Finding the share of Te replaced by Se that gives BiSb3Te6 (single layer) a chosen formation energy

We want the share of Te replaced by Se at which BiSb3Te6 (single layer) has a formation energy of −0.1352 eV/atom, within 0.0060 eV/atom. To find it, runs are made with PET-OMAD-S in UPET 0.3.1. Runs are possible at 0, 16.7, 66.7, 83.3 and 100 % and at no other settings.

Starting at 0 %, we obtain −0.1236 eV/atom.

With the first setting already at the limit of the range and its result too high, every remaining candidate lies on one side. Next in line is 16.7 %, with a result of −0.1375 eV/atom.

Since this is close enough to −0.1352 eV/atom, the search ends at this point.